Selection from crystals of space group P3m1 by volume per atom

To find which of 13 crystals of space group P3m1 reaches a volume per atom of 27.3 Å³ within 0.8 Å³, the volume per atom is calculated for one candidate after another with LDA in GPAW 26.7.0.

Each candidate's mean atomic mass is available in advance, as listed here.

```
candidate  mean atomic mass (u)
Ge2Pb3C                  129.81
W4Te3Se5                 126.08
Al3NiRhIr                 72.46
CdSiBi2                  139.61
Al2AsP                    39.96
Ge5C                      62.53
Mo3Si5C8                  32.77
Al3CoNiRu                 49.94
YAl2GaN4                  33.58
ZnBeS2                    34.63
In3SbP2                   88.03
Ga4SeS3                   56.76
SnPb3                    185.08
```

Among crystals of space group P3m1, a higher mean atomic mass mostly goes with a larger volume per atom, according to earlier results. The search uses this. Starting with Ga4SeS3 gives a volume per atom of 21.6 Å³. Since the value is below the target, a candidate with a higher mean atomic mass follows: Al3NiRhIr, at 72.46 u. Result: 12.6 Å³. Contrary to the rule of thumb, Al3NiRhIr is further from the target than the previous candidate. The mean atomic mass is not the only factor. Since the value is below the target, a candidate with a higher mean atomic mass follows: SnPb3, at 185.08 u. Result: 37.7 Å³. Linear estimate: mean atomic mass about 138.42 u. Nearest remaining candidate: CdSiBi2, at 139.61 u. Result: 32.3 Å³. A linear estimate from the last two results gives a mean atomic mass of about 97.51 u. The closest remaining candidate is In3SbP2 (88.03 u), which yields 27.3 Å³. This crystal meets the criterion, so no further candidates are checked.